## Ti2TaVO8 (P1): volume per atom against strain along [010] under uniaxial stress

For Ti2TaVO8 (P1), the volume per atom is to be brought to 11.309 Å³ within 0.010 Å³ by choosing the strain along [010] under uniaxial stress. Runs use PET-OMat-S in UPET 0.3.1. The available settings are -3, -1.5, 0, +1.5 and +3 %, and no others.

A first run is made at 0 %. It gives 11.193 Å³. +1.5 % is tried next because the value so far is too low and stretching a crystal usually gives it more volume. The result is 11.250 Å³.

Drawing a straight line through the last two results puts the target near +3.1 %. At +3 %, the nearest available, the value is 11.307 Å³. This is close enough, and the search ends.